Among 12 crystals that contain bismuth, one is sought whose effective electron mass lies within 0.02 mₑ of 0.17 mₑ. The effective electron mass is obtained candidate by candidate from PBEsol calculations in the unnamed code.

The table below lists the band gap for each candidate, taken from earlier calculations.

| candidate | structure | band gap (eV) |
|---|---|---|
| LiBiO3 | R-3 | 1.278 |
| TaPb2BiO6 | I4/m | 1.270 |
| TiPbBi2O6 | Pmm2 | 1.337 |
| AuBiS2 | P-6m2 | 0.649 |
| NaBiO3 | R3c | 0.559 |
| Sr2Ca2Bi2O | Imm2 | 0.718 |
| CaMgBiF | P4/nmm | 0.638 |
| Ge2Bi2Te5 | Cm | 0.299 |
| YBiSbBrO4 | I4/mmm | 0.863 |
| K2TaBiO6 | Fm-3m | 0.659 |
| LaAl2BiO6 | P4_2/mcm | 2.853 |
| HfRhBi | half-Heusler | 0.299 |

Among crystals that contain bismuth, a larger band gap has mostly gone with a larger effective electron mass in earlier results, and the choice is guided by this.

TaPb2BiO6 is taken first. Its effective electron mass is 0.39 mₑ. The value lies above the target, so Ge2Bi2Te5, whose band gap of 0.299 eV is smaller, is calculated next, giving 0.16 mₑ. As the value meets the target of 0.17 mₑ within the tolerance, the search ends with this crystal.